Calculations with PBE+D3(BJ), run in GPAW 26.7.0, are used to find the number of layers that gives HfS2 (CdI2 type) a minimum direct gap of 2.054 eV within 0.010 eV. The runs are restricted to the settings 1, 2, 3 and 5 layers. Intermediate values cannot be computed.

A first run is made at 3 layers. It gives 1.917 eV.

Since the result lies below the target and the direction is not yet known, a second run is made at 1 layer, giving 2.060 eV.

The target is 2.054 eV, and this result falls within the tolerance. The search ends after two runs.